### Target elastic constant C11 of YS (rock salt): determination of the pressure

At which pressure does the elastic constant C11 of YS (rock salt) reach 263 GPa, within 1 GPa? Calculations with PET-OMAD-S in UPET 0.3.1 answer this. The accessible settings are limited to 0, 0.5, 1 and 1.5 GPa.

First run: 0 GPa, with 245 GPa.
The first run used an extreme setting and gave a value that is too low, which leaves settings on one side only. The next is 0.5 GPa, giving 251 GPa.
A linear estimate from the last two runs puts the target near 1.50 GPa. The closest setting available is 1.5 GPa, which gives 263 GPa.
This meets the target within the tolerance, and no further runs are needed.

All runs described above, in order of execution:

| pressure (GPa) | C11 (GPa) |
|---|---|
| 0 | 245 |
| 0.5 | 251 |
| 1.5 | 263 |